Finding the share of S replaced by Te that gives Cd6SeS5 (Cm) the required effective hole mass

We want the share of S replaced by Te at which Cd6SeS5 (Cm) has an effective hole mass of 0.351 mₑ, to within 0.020 mₑ. The runs below use r2SCAN in VASP 6.6.1. For this question, the choice is limited to 0, 60, 80 and 100 %, since those are the only settings at which runs are possible.

Run 1 is at 100 % and yields 0.259 mₑ. Starting from an extreme setting, the first result was too low. Settings on that side are exhausted by definition, so we move inward to 80 %. The result there is 0.262 mₑ. The direction was right, but the step was too short. The next run, further on at 0 %, gives 0.403 mₑ. The target is bracketed by 0 % and 80 %. A run at 60 %, in between, gives 0.283 mₑ. No setting meets the tolerance. The target of 0.351 mₑ lies between the results for 0 % and 60 %, which are neighbours among the available settings, but neither is close enough. The closest is 0 %, at 0.403 mₑ. A straight line between the two results reaches the target at about 26 %.